Calculations with SCAN, performed in VASP, are used to determine the biaxial strain in the (111) plane at which the mean nearest-neighbour distance of Si3N4 (I-43d) equals 1.735 Å to within 0.001 Å. Within this study, a crystal can be evaluated at -1.5, -1, -0.5 and 0 % only.

The first run, at 0 %, gives 1.741 Å.

The result up to this point is too high. Given that stretching a crystal usually moves its atoms apart, the setting -0.5 % is examined next. It gives 1.735 Å.

The result lies within the tolerance, so the search is concluded.